Calculations with HSE06@PBE in GPAW 26.7.0 are used to find which of 12 films with (110) faces has an ionisation energy of 6.7 eV to within 0.2 eV, treating one candidate at a time. Structural relaxation had been performed separately, with PBEsol, before the values reported here were computed.

For each candidate, the band gap has already been calculated. The values are as follows.

```
candidate       crystal structure                     film  band gap (eV)
AlGaInAs3(110)             C222_1                   11.0 Å          0.724
In5Bi2Sb3(110)                  –  12 Å, Bi at the surface          0.961
In5As2P3(110)                   –  10 Å, As at the surface          1.529
GeSnO4(110)                I4_1md                    9.2 Å          3.377
CdS(110)              zinc blende                   18.6 Å          2.250
ZnF2(110)                  rutile                   10.0 Å          5.511
GaAlAs2(110)               Pmn2_1                    3.6 Å          0.697
SnSiO4(110)                C222_1                   15.3 Å          4.338
CsTlICl(110)                 P4mm                   10.2 Å          3.414
InAlSb2(110)                I-42d                    9.0 Å          1.274
GaP(110)              zinc blende                    9.6 Å          1.582
GaAgTe2(110)                I-42d                    8.9 Å          1.929
```

Earlier results for films with (110) faces show that those with a larger band gap mostly have a higher ionisation energy. This guides the choice of candidates. The first crystal taken up is In5Bi2Sb3(110), and its ionisation energy is found to be 4.4 eV. As the value is too low, a candidate with a larger band gap is selected, namely CdS(110), with 2.250 eV. Its result is 6.6 eV. This satisfies the tolerance, so the crystal is the one sought. The search required two runs in total.